For ScAl3 (Cu3Au type), the volume per atom is to be brought to 15.1 Å³, within 0.2 Å³, by choice of pressure. Each run is a calculation with PBE in the unnamed plane-wave code. The set of settings for which results can be obtained is limited to -2, -1, 0, 0.9, 2.1, 4.5, 9, 15, 22.5 and 30 GPa.

The search begins at 0 GPa, where the value is 17.3 Å³. The current result is too high. It is known that pressure lowers the volume per atom. The search therefore moves to 0.9 GPa, which yields 17.1 Å³.

A line through the last two points meets the target at about 9.90 GPa. The run at 9 GPa, the nearest setting, yields 15.9 Å³. Fitting a straight line to the last two runs gives roughly 14.40 GPa. The closest setting is 15 GPa, where the value is 15.2 Å³. The deviation from the target 15.1 Å³ is within the tolerance. The search ends here.

The following table gives all runs in chronological order.

```
pressure (GPa)  volume per atom (Å³)
0                               17.3
0.9                             17.1
9                               15.9
15                              15.2
```